### Si3Ge4Sn (Amm2): share of Si replaced by Pb required for a given lattice parameter c

At which share of Si replaced by Pb does the lattice parameter c of Si3Ge4Sn (Amm2) come to 11.8209 Å, within 0.0600 Å? This is determined by calculations with PET-MAD-S 1.6 in UPET. Only 0, 33.3, 66.7 and 100 % are available as settings for the runs.

Starting at 66.7 %, the result is 12.2944 Å.

Since the value is too high and one run does not show the trend, the next run is at 33.3 %. Result: 11.7998 Å.

That meets the target of 11.8209 Å within the set tolerance, so no further runs are needed.

From the runs, the setting for exactly 11.8209 Å is estimated by interpolation at about 34.7 %.